This search goes through 12 crystals of space group Imm2 to find one with a maximum zone-centre phonon frequency without LO shift of 717.20 cm⁻¹ within 20.00 cm⁻¹. The calculations use MACE-MPA-0 in MACE, one crystal at a time. For each candidate, the mean nearest-neighbour distance is already known from previous calculations. The values are:

```
candidate    mean nearest-neighbour distance (Å)
Ni3Au                                      2.550
Co3PtRuSi10                                2.334
VWN2                                       2.119
SrZn2Si2                                   2.684
BaSrSb                                     3.480
Sc4GaIn2N7                                 2.221
AlGa4As4P                                  2.440
TaVP2                                      2.424
AlGaIn2O6                                  1.875
CdSn2TeSe2                                 2.944
CoNiRuSi6                                  2.344
CoNiOsSi6                                  2.345
```

The choice of candidates is guided by earlier results for crystals of space group Imm2, in which a larger mean nearest-neighbour distance mostly came with a lower maximum zone-centre phonon frequency without LO shift. Starting with VWN2, we obtain a maximum zone-centre phonon frequency without LO shift of 441.33 cm⁻¹. Since the value is too low, the next candidate is AlGaIn2O6, with a smaller mean nearest-neighbour distance of 1.875 Å. Its result is 729.81 cm⁻¹. Since this is within the tolerance of the target, no further crystals need to be examined.